The aim here is to find the biaxial strain in the (001) plane at which Ba2SeS (P4/mmm) has a volume per atom of 35.103 Å³, within 0.100 Å³. The volume per atom was calculated with PBEsol in GPAW. Runs could be performed only at 0, +1.2, +2.4 and +3.6 %.

The search begins at +3.6 %, with a result of 35.820 Å³. At this point the value is too high. It is known that stretching a crystal usually gives it more volume. Following this, we chose +2.4 %, which gives 35.112 Å³. At +2.4 %, the result of 35.112 Å³ lies within the tolerance, and the search ends after two runs.